Which of 11 crystals of three elements has an effective hole mass of 0.40 mₑ, within 0.03 mₑ? We calculate the effective hole mass with LDA in CP2K, one candidate at a time.

The table below lists the minimum direct gap for every candidate, taken from earlier calculations.

| candidate | structure | minimum direct gap (eV) |
|---|---|---|
| Cd2TeSe | P-4m2 | 0.34 |
| Y2Al5N7 | R-3m | 1.28 |
| Al3GaO6 | Cm | 3.97 |
| Mg2ZnO3 | I4/mmm | 3.44 |
| Al8Se7S | Pm | 1.05 |
| Ga8As5P3 | Amm2 | 0.87 |
| Al2CdS4 | spinel | 2.46 |
| Ga3As2P | Imm2 | 0.82 |
| TiCoBi | half-Heusler | 1.70 |
| Zn5TeSe4 | I-4m2 | 0.98 |
| Al4SbAs3 | P3m1 | 0.68 |

Earlier results for crystals of three elements link the two properties: a larger minimum direct gap mostly comes with a larger effective hole mass. This holds for crystals of three elements, and we use it to guide the choice.

We start with Zn5TeSe4. The result is 0.21 mₑ.

This is too low, so we go to a crystal with a larger minimum direct gap. That is Al8Se7S, with 1.05 eV. Its result is 0.40 mₑ.

So the search ends here, after two runs. This is the crystal we wanted.